# Finding the biaxial strain in the (001) plane that gives FeCoCuAu (Pmm2) the wanted strain normal to the plane

I want to know at which biaxial strain in the (001) plane the strain normal to the plane of FeCoCuAu (Pmm2) comes to 3.225 %, within 0.300 %. To find out, I run PBE calculations in GPAW. For this question, I am limited to -1.6, -0.8, +0.8 and +1.6 %.

I start with a run at +1.6 % and obtain −2.624 %. My result is too low at this point. Since a crystal that is stretched in a plane usually gets thinner across it, the next setting should be −0.8 %. It gives 1.555 %. A straight line through the last two runs reaches the target at about −1.76 %. The nearest setting available is −1.6 %, which gives 3.226 %. That is close enough to the target of 3.225 %, and I stop after three runs.